Goal: find the pressure at which BaO2 (Pnma) has a lattice parameter a of 8.4739 Å within 0.0090 Å, using r2SCAN calculations in the unnamed plane-wave code. Sampling is restricted to 0, 1.5, 3 and 4.5 GPa, with nothing in between.

The search begins at 0 GPa, with a result of 8.6011 Å. Next is 1.5 GPa, chosen because pressure usually shortens the lattice parameters and the value so far is too high. It gives 8.5343 Å. Drawing a straight line through the last two points puts the target near 2.9 GPa, so 3 GPa comes next and gives 8.4783 Å. This falls within the tolerance, so the search for 8.4739 Å ends with three runs.